The task is to find the strain along [0001] under uniaxial stress for which the uniaxial stress of Sn3Te2S (P-3m1) equals -0.9 GPa, allowing 0.1 GPa. Runs are done with PBE in VASP 6.6.1. Calculations are limited to the settings -2, -1, +1 and +2 %.

Run 1, at +2 %, gives 0.9 GPa.
As the value is too high and more stretching needs more tensile stress, the search moves to +1 %. This gives 0.4 GPa.
The last two runs, joined by a straight line, meet the target at roughly -1.6 %. Using -2 %, the nearest available, gives -0.9 GPa.
That meets the target of -0.9 GPa within tolerance. No further runs needed.